**Selecting from crystals that contain selenium by transverse speed of sound**

This search goes through 14 crystals that contain selenium, calculating the transverse speed of sound of each in turn with MACE-MPA-0+D3(BJ) in MACE 0.3.16, until one reaches 1.41 km/s within 0.05 km/s. Known values of the mean nearest-neighbour distance, from earlier calculations, for each candidate:

| candidate | structure | mean nearest-neighbour distance (Å) |
|---|---|---|
| LiInSe2 | P-4m2 | 2.5160 |
| Cd4Hg2SeS5 | P3m1 | 2.5564 |
| Mg2SnSe3 | Immm | 2.7303 |
| MgCd3Se2S2 | Cmm2 | 2.5205 |
| Bi5Sb3Se12 | Pm | 2.7609 |
| TiPbSeO2 | P4/mmm | 2.2669 |
| Na2Sb2TeSe3 | Pm | 2.9071 |
| CdHgTeSe | P3m1 | 2.7100 |
| SrMnSeO6 | P312 | 1.9141 |
| VCu3Se3S | R3m | 2.2908 |
| GaInCdSe4 | I-4 | 2.4982 |
| AlGaP2Se8 | C2 | 2.2625 |
| Hg3SeS2 | P3m1 | 2.5826 |
| ZnSe | wurtzite | 2.4597 |

Earlier results for crystals that contain selenium show that those with a larger mean nearest-neighbour distance mostly have a lower transverse speed of sound. This guides the choice. The first candidate is ZnSe, and its transverse speed of sound comes out as 2.24 km/s. Too high. Turning to a larger mean nearest-neighbour distance, the next candidate is Bi5Sb3Se12 (2.7609 Å), which gives 1.39 km/s. This is the crystal that was looked for. It meets 1.41 km/s, and the search needed two runs.